Our aim was to tune the share of S replaced by O until the mean nearest-neighbour distance of ZrHfSeS5 (single layer) came within 0.0200 Å of 1.9621 Å. All runs were done in VASP with PBE. Our choice was restricted to the settings we could actually run, which were 0, 40, 60, 80 and 100 %.

The run at 80 % comes out at 2.0149 Å. The value is above the target, but from a single run we do not know in which direction to move. A second run at 60 % gives 2.0236 Å. This moved away from the target, so the next run is on the other side, at 100 %: 1.9488 Å. This is close enough to 1.9621 Å, and we are done after three runs. Interpolated from our runs, the setting for exactly 1.9621 Å is about 96.0 %.